Runs with r2SCAN in VASP were made to find the biaxial strain in the (001) plane at which Al3Ni (Pmmm) had an in-plane stress of 1.338 GPa, within 0.200 GPa. The workflow allowed runs at -1.6, -0.8, +0.8 and +1.6 % and at no other settings.

A first calculation was made at -1.6 %. The result was -1.782 GPa. The run left the value too low. As more stretching needs more tensile stress, the setting was moved to -0.8 %, and the result was -0.341 GPa. A linear estimate from the last two runs put the target at about +0.13 %, so the next run was made at the nearest available setting, +0.8 %. It gave 0.938 GPa. A straight line through the last two runs reached the target at about +1.30 %. The nearest setting available was +1.6 %, which gave 1.972 GPa. No setting satisfied the tolerance. The results for the neighbouring settings +0.8 % and +1.6 % enclosed the target of 1.338 GPa, and the closer one was for +0.8 %, at 0.938 GPa. A straight line through both results crossed the target at about +1.11 %.